Biaxial strain in the (001) plane required for a target strain normal to the plane in Al5GaP3N3 (Cm)

This search looks for the biaxial strain in the (001) plane that gives Al5GaP3N3 (Cm) a strain normal to the plane of -0.43 %, with a tolerance of 0.09 %. All runs use MACE-MPA-0 in MACE 0.3.16. Runs are available only at -1, -0.5, +0.5 and +1 %.

At -1 %, the first result is 0.89 %. It is known that a crystal that is stretched in a plane usually gets thinner across it. The value so far being too high, +0.5 % was chosen next and gave -0.44 %. This meets the target of -0.43 % within the tolerance, and the search stops after two runs. Exactly -0.43 % would follow at about +0.489 %, by interpolation between the runs.